This brief looks for the share of Sc replaced by Al at which YSc4N5 (Immm) has a mean nearest-neighbour distance of 2.239 Å, to within 0.010 Å. The calculations use PBEsol and are run with VASP 6.6.1. For reference, the available settings are 0, 25, 50, 75 and 100 %, and no others.

The search starts at 50 %, with a result of 2.133 Å. This is too low. One run does not show which way to go, so a second run is made at 100 %. It gives 2.032 Å. The last step went the wrong way, so the next run is at 25 %, on the other side. It gives 2.182 Å. The value moved toward the target but did not reach it. Going further, to 0 %, gives 2.238 Å. That is close enough to the target of 2.239 Å, and the search stops here.

Each run mentioned above is listed here, from first to last.

| share replaced (%) | mean nearest-neighbour distance (Å) |
|---|---|
| 50 | 2.133 |
| 100 | 2.032 |
| 25 | 2.182 |
| 0 | 2.238 |